Selecting from crystals of space group P2/m that contain iodine by lattice parameter b

Which of the 10 crystals of space group P2/m that contain iodine has a lattice parameter b of 3.879 Å, within 0.030 Å? We calculate the lattice parameter b of one candidate after another with PET-OMat-S+D3(BJ) in UPET 0.3.1. The table below gives the mean atomic mass of each candidate, which is already known.

\begin{tabular}{lr}
\hline
candidate & mean atomic mass (u) \\
\hline
MgPb3I8 & 138.4 \\
SnPbI4 & 138.9 \\
MgScSe2I & 70.8 \\
CaCdI4 & 110.0 \\
MgGaSe2I & 75.8 \\
ScAgI4 & 110.1 \\
GaCuI4 & 106.8 \\
MgInSe2I & 84.8 \\
MgAlSe2I & 67.2 \\
K8SnPbI12 & 98.2 \\
\hline
\end{tabular}

Within crystals of space group P2/m that contain iodine, those with a higher mean atomic mass have in earlier results mostly shown a larger lattice parameter b, so the mean atomic mass serves as a guide when choosing among the candidates. The first candidate is GaCuI4, whose lattice parameter b comes out at 4.045 Å. That is too high, so the next candidate should have a lower mean atomic mass: MgInSe2I, with 84.8 u, which gives 3.954 Å. The result is too high, so we pick MgScSe2I, which has a lower mean atomic mass of 70.8 u. Its calculation gives 3.865 Å. The search is thus finished after three runs, since this crystal is the one we set out to find.